For NbBiSe4 (P2/m), find the biaxial strain in the (100) plane at which the density comes to 6.882 g/cm³ within 0.020 g/cm³. Each run is a calculation with PBE+D3(BJ) in VASP 6.6.1. Only the following settings are available: 0, +1.5, +3 and +4.5 %.

A first calculation at +3 % yields 6.632 g/cm³. Here the value is too low. It is known that stretching a crystal usually lowers its density, so +1.5 % is chosen next. The run gives 6.759 g/cm³. A straight line through the last two runs reaches the target at about 0.0 %. The nearest available setting is 0 %, which gives 6.889 g/cm³. This is within the tolerance, so the search ends here.